Among 16 crystals that contain gallium, we looked for a band gap of 1.39 eV, within 0.10 eV. The band gap was computed with r2SCAN in the unnamed code for one candidate at a time.

For each candidate, the volume per atom is known from earlier calculations, as shown in the following table.

<table>
<tr><th>candidate</th><th>structure</th><th>volume per atom (Å³)</th></tr>
<tr><td>Ga4AsP3</td><td>P-4m2</td><td>20.8</td></tr>
<tr><td>Ga3Sb</td><td>I4/mmm</td><td>21.5</td></tr>
<tr><td>Ga4As3N</td><td>I-42m</td><td>19.3</td></tr>
<tr><td>GaGeTe</td><td>R-3m</td><td>28.7</td></tr>
<tr><td>Ga4SbP3</td><td>P-4m2</td><td>22.2</td></tr>
<tr><td>Ga2O3</td><td>R-3c</td><td>9.6</td></tr>
<tr><td>GaN</td><td>P6_3mc</td><td>11.4</td></tr>
<tr><td>Ga2InN3</td><td>Cmc2_1</td><td>12.6</td></tr>
<tr><td>GaIn</td><td>zinc blende</td><td>30.3</td></tr>
<tr><td>GaSi2</td><td>I4/mmm</td><td>17.4</td></tr>
<tr><td>La3GaN4</td><td>Pm</td><td>19.0</td></tr>
<tr><td>Ga2O3</td><td>Cm</td><td>10.5</td></tr>
<tr><td>ZnGaAs2</td><td>I-42d</td><td>22.4</td></tr>
<tr><td>GaSi</td><td>Fd-3m</td><td>17.2</td></tr>
<tr><td>LuGaN2</td><td>R-3m</td><td>11.4</td></tr>
<tr><td>Ga4AsP3</td><td>P-43m</td><td>20.8</td></tr>
</table>

For crystals that contain gallium, earlier results show that the band gap is mostly smaller where the volume per atom is larger. The search made use of this.

1. The first candidate is ZnGaAs2. Its band gap is 0.00 eV.
2. The result falls short of the target. Ga2InN3, with its smaller volume per atom of 12.6 Å³, gives 1.39 eV.

This is the crystal that was sought.